This search aimed to find, among 15 crystals that contain lead, one whose shear modulus came within 4 GPa of 99 GPa. Each candidate was calculated in turn with MACE-MPA-0 using MACE 0.3.16.

For each candidate, the mean nearest-neighbour distance from earlier calculations is collected in the table below.

```
candidate,mean nearest-neighbour distance (Å)
Si5GePb2 (Cm),2.48
SnPb2Te4 (Ama2),2.93
SrSi2PbO6 (P4/mmm),2.02
Ba2CaGe4PbO12 (I4/mmm),2.10
CsRbPb2Br6 (Pmn2_1),3.14
BaCa2PbO (P4/mmm),2.76
ThPbBr6 (P-31c),2.89
Ti2SnPbO6 (Fm-3m),2.14
SnPb3O6 (R-3),2.21
Ge4SnPb3 (P-43m),2.71
BaCa2PbSe (P4/mmm),3.08
Ba4Zr2SnPbO12 (I4/mmm),2.29
BaPbO2 (R-3m),2.31
BaCa2PbS (P4/mmm),3.01
Ca2SnPbO6 (P4/mmm),2.23
```

Earlier results for crystals that contain lead showed that those with a larger mean nearest-neighbour distance mostly had a lower shear modulus, and this guided the choice of candidates.

The search began with SrSi2PbO6, which gave 111 GPa. To bring the value down, the search moved to a larger mean nearest-neighbour distance: Ti2SnPbO6, with 2.14 Å, gave 86 GPa. Based on a linear estimate from the last two results, the target corresponded to a mean nearest-neighbour distance of about 2.08 Å. Next came Ba2CaGe4PbO12, the nearest remaining candidate (2.10 Å), which gave 94 GPa. No candidate was found to meet the requirement. From the computed values and the search rule, the mean nearest-neighbour distance of the wanted crystal was expected to lie between 2.02 Å and 2.10 Å. None of the candidates not yet calculated fell there. The best result remained 94 GPa, obtained for Ba2CaGe4PbO12, after three runs in total.